Finding a target density among crystals that contain oxygen

Using PBEsol in VASP, the density was calculated for one candidate at a time, to find which of 12 crystals that contain oxygen reaches 9.15 g/cm³, within 0.20 g/cm³. We already know the mean atomic mass for all candidates, as shown below.

```
candidate,structure,mean atomic mass (u)
NdGaO3,cubic perovskite,52.4
MgZnO2,Pc,30.4
BNO2,Pmm2,14.2
Sr2Hf2TeO5,I422,74.0
WMoO4,Cmmm,57.3
LaScPbO4,I4mm,65.0
TaNb2VO10,Amm2,41.3
Ti2TaVO8,Pmmm,38.0
ZrTiGe2O6,I4mm,38.0
Hf2SiGeO8,Pm,48.8
SrHf2PbO6,P4/nbm,74.8
Zr2TiO6,I4/mmm,36.3
```

For crystals that contain oxygen, previous calculations suggest a simple rule: where the mean atomic mass is higher, the density is mostly higher. The next candidate is picked accordingly. The first candidate is Sr2Hf2TeO5, whose density comes out at 7.48 g/cm³. The result lies below the target. We therefore moved to a higher mean atomic mass and tried SrHf2PbO6 (74.8 u), which gives 9.17 g/cm³. The search is finished: this is the crystal that was sought, found after two runs.